I searched 11 sheets that contain sulfur for one with a minimum direct gap of 0.557 eV, allowing 0.040 eV either way. The minimum direct gap of each candidate came from a separate optB88-vdW calculation in CP2K.

Earlier calculations give the mean nearest-neighbour distance for every candidate, listed here:

```json
[
  {"candidate": "In2Sb2Te5S", "form": "single layer", "mean nearest-neighbour distance (Å)": 2.87},
  {"candidate": "CdSnAs2S6", "form": "single layer", "mean nearest-neighbour distance (Å)": 2.33},
  {"candidate": "SnS2", "form": "2 layers", "mean nearest-neighbour distance (Å)": 2.63},
  {"candidate": "BiSb3S6", "form": "single layer", "mean nearest-neighbour distance (Å)": 2.68},
  {"candidate": "CdSnP2S6", "form": "single layer", "mean nearest-neighbour distance (Å)": 2.21},
  {"candidate": "CdSnBi2S6", "form": "single layer", "mean nearest-neighbour distance (Å)": 2.59},
  {"candidate": "SrBiS2F", "form": "single layer", "mean nearest-neighbour distance (Å)": 2.58},
  {"candidate": "Sb2S3", "form": "single layer", "mean nearest-neighbour distance (Å)": 2.76},
  {"candidate": "HfPtSe2S2", "form": "2 layers", "mean nearest-neighbour distance (Å)": 2.50},
  {"candidate": "CdSnSb2S6", "form": "single layer", "mean nearest-neighbour distance (Å)": 2.49},
  {"candidate": "MoSeS", "form": "single layer", "mean nearest-neighbour distance (Å)": 2.48}
]
```

Earlier results for sheets that contain sulfur show that those with a larger mean nearest-neighbour distance mostly have a smaller minimum direct gap. That gives a sensible way to choose which candidate to try.

The search begins with CdSnBi2S6. Its minimum direct gap is 1.051 eV. The value is too high. Going to a larger mean nearest-neighbour distance leads to Sb2S3 at 2.76 Å, which gives 1.148 eV. The result for Sb2S3 moved away from the target, against the rule of thumb, so the mean nearest-neighbour distance is not all that counts. The search goes on. Since the result lies above the target, I pick In2Sb2Te5S, whose mean nearest-neighbour distance is larger at 2.87 Å. It gives 0.579 eV. With 0.579 eV, In2Sb2Te5S is close enough to 0.557 eV. That makes three runs altogether.